The question is which strain along [001] under uniaxial stress gives Nb3Sb (Pm-3n) a transverse strain of 0.24 %, to within 0.05 %, and it is answered by PET-OMat-S calculations in UPET. Here the available settings are -1.6, -0.8, +0.8 and +1.6 %, and results exist for no others.

A first calculation at -1.6 % yields 0.56 %. As the value we have is too high, we use the fact that a crystal that is stretched in one direction usually shrinks across it to decide where to go next. This points to +0.8 %, for which the calculation gives -0.26 %.

A straight line through the last two runs reaches the target at about -0.66 %. The nearest available setting is -0.8 %, which gives 0.27 %. This is within the tolerance, so the search ends here after three runs.